Matching a target transverse speed of sound among crystals that contain potassium

The search looked for a transverse speed of sound of 3.02 km/s, within 0.07 km/s, among 9 crystals that contain potassium. Each candidate was calculated in turn in SIESTA at the LDA level. The following table lists the volume per atom of every candidate, as obtained in earlier calculations.

| candidate | volume per atom (Å³) |
|---|---|
| KMgHBr2 (Pmmm) | 21.906 |
| KC (Immm) | 24.077 |
| KMgF3 (cubic perovskite) | 11.990 |
| KNaSe (P4/nmm) | 29.315 |
| KTaO3 (cubic perovskite) | 12.306 |
| KZnF3 (cubic perovskite) | 12.627 |
| KBa2BrO6 (Fm-3m) | 14.323 |
| KNbO3 (R3m) | 12.482 |
| KCoF3 (cubic perovskite) | 12.404 |

For crystals that contain potassium, earlier results indicated that the transverse speed of sound was mostly lower where the volume per atom was larger. This rule guided the search.

KTaO3 was calculated first. Its transverse speed of sound was 4.39 km/s. The result was too high, so a crystal with a larger volume per atom was taken next: KC, whose volume per atom is 24.077 Å³. It gave 2.21 km/s. A candidate with a smaller volume per atom was needed because the result was too low. KBa2BrO6, with 14.323 Å³, gave 2.96 km/s. The crystal therefore met the requirement, and the search stopped here.